This search goes through 10 films that contain tellurium to find one with an ionisation energy of 5.222 eV within 0.030 eV. The calculations use r2SCAN+rVV10 in VASP, one crystal at a time. The geometries were taken from an earlier relaxation with r2SCAN.

The table below gives the band gap of the candidates, as obtained in earlier calculations.

| candidate | crystal structure | film | band gap (eV) |
|---|---|---|---|
| Cd2HgTe2S(010) | Imm2 | 4.5 Å | 1.4 |
| GeSb2Te2Se2(10-11) | R-3m | 10.6 Å | 0.2 |
| ZnHg2Te3(010) | Imm2 | 6.9 Å | 1.3 |
| GeSnTeSe(11-20) | R3m | 8.4 Å | 0.9 |
| Hg2TeSe(11-20) | R3m | 9.1 Å | 0.9 |
| RuTe2(001) | Pa-3 | 12.8 Å | 0.5 |
| InTlTe2(101) | I4/mcm | 10.9 Å | 1.1 |
| Ge2Sb2Te5(010) | Cm | 12.0 Å | 0.6 |
| CdTe(10-10) | wurtzite | 4.0 Å | 2.1 |
| PdTeSe(11-20) | P3m1 | 3.9 Å | 0.7 |

Earlier results for films that contain tellurium show that those with a larger band gap mostly have a higher ionisation energy. This guides the choice of the next candidate. The first candidate is GeSb2Te2Se2(10-11), and its ionisation energy comes out as 4.629 eV. This is too low, so a crystal with a larger band gap is next: InTlTe2(101), whose band gap is 1.1 eV. It gives 5.089 eV. A straight line through the last two results places the target at a band gap of about 1.4 eV. The closest remaining candidate is Cd2HgTe2S(010) (1.4 eV), which gives 5.528 eV. From a linear estimate through the last two results, the target lies near a band gap of 1.2 eV. The closest remaining candidate is ZnHg2Te3(010), at 1.3 eV, which gives 5.218 eV. This is the crystal that was looked for, so the search ends here.